### Determination of the share of Ga replaced by B that gives AlGa2InP4 (Amm2) a specified lattice parameter a

For AlGa2InP4 (Amm2), the share of Ga replaced by B is varied until the calculated lattice parameter a equals 3.84 Å within 0.02 Å. All runs use PBEsol in the unnamed code. Only the following settings can be evaluated: 0, 25, 50, 75 and 100 %.

The starting point is 75 %. The result there is 3.61 Å.

With the value too low and only one run available, the correct direction is unknown. A run at 25 % gives 3.83 Å. This meets the tolerance, and the search is complete after two runs.